This search varies the strain along [001] under uniaxial stress for ZrTiN2 (P2/m). The target density is 6.48 g/cm³, within 0.01 g/cm³. Each run is a calculation with PBEsol in the unnamed plane-wave code. The choice of setting is limited to -1.2, 0, +1.2 and +2.4 %.

At +1.2 %, the first run gives 6.52 g/cm³. The value is too high. We know that stretching a crystal usually lowers its density. So we move to +2.4 %. The result is 6.48 g/cm³. This is within the tolerance. The search ends.